Which of 9 crystals that contain tin has a mean nearest-neighbour distance of 2.18 Å, give or take 0.02 Å? To answer this, we calculate the mean nearest-neighbour distance of one candidate after another, using r2SCAN+rVV10 in the unnamed code.

Below you find the mean atomic mass of each candidate, taken as known before the search starts.

| candidate | structure | mean atomic mass (u) |
|---|---|---|
| In2CdSnO6 | P-6m2 | 55.7 |
| SnPbO2 | Cmc2_1 | 89.5 |
| Si3Ge2Sn2C3 | R3m | 50.3 |
| SnC | zinc blende | 65.4 |
| Lu2Sn2O7 | Fd-3m | 63.6 |
| Sn4Se7S | P3m1 | 88.3 |
| TiSnSe2S2 | P3m1 | 64.8 |
| CdSnO3 | R-3 | 55.8 |
| ZrSnSe4 | P-3m1 | 87.6 |

Earlier results for crystals that contain tin show that those with a higher mean atomic mass mostly have a larger mean nearest-neighbour distance, and we use this to guide the choice of candidates.

1. The first candidate is ZrSnSe4, and the calculation gives 2.70 Å.
2. Too high. A crystal with a lower mean atomic mass should bring us closer, so we try CdSnO3 with 55.8 u, which gives 2.08 Å.
3. A straight line through the last two results puts the target at a mean atomic mass of about 60.9 u. Of the candidates left, Lu2Sn2O7 is closest, at 63.6 u. It gives 2.09 Å.
4. Because the value is below the target, we look for a higher mean atomic mass and take SnC (65.4 u). Its result is 2.18 Å.

This crystal is therefore the one we were looking for, and the search ends here.